A band gap of 3.9 eV, within 0.2 eV, is sought among 10 crystals that contain nitrogen. The band gap of each candidate is obtained separately from an AM05 calculation in Elk. Atomic positions and cells were taken from a prior relaxation with PBE. The candidates are listed below together with their known mean atomic mass.

| candidate | structure | mean atomic mass (u) |
|---|---|---|
| WMoN2 | P-3m1 | 76.95 |
| BN | wurtzite | 12.41 |
| InAlN2 | R3m | 42.45 |
| Sc2AlInN4 | Pmmm | 35.97 |
| AlN | wurtzite | 20.49 |
| InN | wurtzite | 64.41 |
| YScGaN3 | P3m1 | 40.93 |
| AlGa2N3 | P3m1 | 34.74 |
| GaN | wurtzite | 41.87 |
| WN | WC type | 98.92 |

Earlier results for crystals that contain nitrogen point to a tendency for the band gap to be smaller when the mean atomic mass is higher, and the search makes use of this. The calculation for WMoN2, the first candidate, yields a band gap of 0.0 eV. The value is too low, which points to a lower mean atomic mass. The next choice, AlN at 20.49 u, yields 4.0 eV. This result lies within the tolerance, and the crystal is the one sought.